We search for the thickness of a film with (001) faces at which the surface energy of FeCo (Imma) equals 2.639 J/m² within 0.003 J/m², using PBEsol in the unnamed code. Runs can only be done at 4, 7.9, 11.9 and 15.9 Å. Nothing in between is available.

Starting at 4 Å, the calculation returns 2.547 J/m².
Run 1 was at an end of the available range. The value was too low. The search continues on the one remaining side. Setting 11.9 Å gives 2.637 J/m².
This lies within the tolerance, and the search ends.